# Crystals of space group I4/mmm with a given bulk modulus

The bulk modulus of 11 crystals of space group I4/mmm is calculated one by one with PBEsol in VASP 6.6.1 until one comes to 191.2 GPa within 8.0 GPa.

The following values of volume per atom come from earlier calculations on the candidates.

```
candidate  volume per atom (Å³)
SrAg2Ge2                   20.8
LuAg2                      19.5
Ti2Ag                      16.5
InCuAu2                    16.6
Nb2W3                      16.3
La2Hg                      29.9
YSc2InN4                   12.4
ZrTi2CN2                   10.5
Al3Ru2                     13.5
KRh2P2                     19.4
SrRh2Ge2                   18.6
```

In earlier results for crystals of space group I4/mmm, those whose volume per atom is larger mostly have a lower bulk modulus. The selection follows this rule, restricted to crystals of space group I4/mmm.

The first candidate is KRh2P2, with a bulk modulus of 60.3 GPa. Below target, so a smaller volume per atom is needed. ZrTi2CN2, at 10.5 Å³, gives 265.6 GPa. Drawing a straight line through the last two results gives a volume per atom near 13.7 Å³. Al3Ru2, with 13.5 Å³, is the closest left and gives 191.4 GPa. The search stops here, since this crystal meets the target. Total: three runs.